**Finding the biaxial strain in the (001) plane that gives MgTiO3 (C2/m) a target mean nearest-neighbour distance**

At what biaxial strain in the (001) plane does MgTiO3 (C2/m) reach a mean nearest-neighbour distance of 1.907 Å, to within 0.001 Å? To find out, we run r2SCAN calculations in VASP at several settings. The set of settings that can be run is fixed to 0, +1, +2 and +3 %.

Our first setting is 0 %, which gives 1.897 Å. The current result is too low. It is known that stretching a crystal usually moves its atoms apart, so the search continues with +1 %. This gives 1.901 Å. The last step went the right way but not far enough, so we go further, to +3 %. It gives 1.907 Å. The result falls within the tolerance, which completes the search.